Goal: find the pressure that gives Sc (hcp) a density of 3.41 g/cm³, to within 0.01 g/cm³. Method: LDA in GPAW. The setting is limited to a fixed set. It can take 0, 2, 4 and 6 GPa, and nothing in between.

The first run is at 0 GPa. It gives 3.31 g/cm³. We try 2 GPa next, because the value is too low and pressure raises the density. The run gives 3.41 g/cm³. This is within the tolerance. The search ends after two runs.